# Finding a crystal with a chosen density of states near the Fermi level among crystals of space group P4/mmm

For a set of 11 crystals of space group P4/mmm, the task is to find one with a density of states near the Fermi level of 0.9 states/eV per atom, within 0.1 states/eV per atom. Candidates are calculated one by one with revTPSS in VASP 6.6.1. The calculations used crystal structures that had been relaxed beforehand with r2SCAN.

The mean atomic mass is already known for each candidate and is listed in the table below.

| candidate | mean atomic mass (u) |
|---|---|
| MgPbF6 | 43.2 |
| TaVRu2 | 108.5 |
| Ru2SiGe | 75.7 |
| Mg2ZnHgO4 | 47.3 |
| Al5Cu | 33.1 |
| Fe4Co5Ni | 57.7 |
| MnFe2PdPt2 | 110.5 |
| Ga2TeS | 74.8 |
| K2TiMoO6 | 31.8 |
| Al3Cu | 36.1 |
| BaHfTi2O6 | 50.8 |

The next candidate was chosen using a trend from earlier results for crystals of space group P4/mmm: a higher mean atomic mass mostly goes with a higher density of states near the Fermi level.

Starting with Al3Cu, the calculated density of states near the Fermi level is 0.3 states/eV per atom. The value lies below the target. The next candidate, TaVRu2, has a higher mean atomic mass of 108.5 u and gives 0.9 states/eV per atom. This is within the tolerance, and the search ended after two runs with this crystal.